## Finding the biaxial strain in the (111) plane that gives InAs (zinc blende) a specified maximum zone-centre phonon frequency without LO shift

This problem asks for the biaxial strain in the (111) plane that brings the maximum zone-centre phonon frequency without LO shift of InAs (zinc blende) to 213.5 cm⁻¹, within 0.4 cm⁻¹. Each run is a PBEsol calculation in VASP 6.6.1. A run may be performed at each of the settings -1.2, 0, +1.2 and +2.4 %, but at no other setting.

The initial calculation at 0 % yields 207.8 cm⁻¹.
The result lies below the target, and one run alone does not indicate the direction of change. A second run at −1.2 % gives 213.2 cm⁻¹.
The target is reached at −1.2 %, where the result is 213.2 cm⁻¹. This required two runs.